Problem: at which biaxial strain in the (001) plane does the volume per atom of Mg3MnO4 (Pm-3m) reach 10.336 Å³, within 0.020 Å³? We answer this with PET-OMat-S calculations in UPET. Calculations are available only at the following settings: -2, -1, 0, +1 and +2 %.

To start, we try 0 %, which gives 10.203 Å³.

Physics tells us that stretching a crystal usually gives it more volume. With the current value too low, the search moves to +1 %, which gives 10.329 Å³.

Here the result meets the target within the tolerance, and the search is complete after two runs.